The question is at which strain along [0001] under uniaxial stress the Fermi velocity of AuPt (WC type) reaches 6.97 ×10⁵ m/s, within 0.02 ×10⁵ m/s. This can be answered with calculations using PBEsol in SIESTA. Only the following settings can be run: -1, -0.5, 0, +0.5 and +1 %.

The first run, at -0.5 %, gives 7.08 ×10⁵ m/s. Too high so far. To see which way the value moves, a second run at -1 % is needed, and it gives 6.97 ×10⁵ m/s. This result is close enough to 6.97 ×10⁵ m/s, and the search ends after two runs.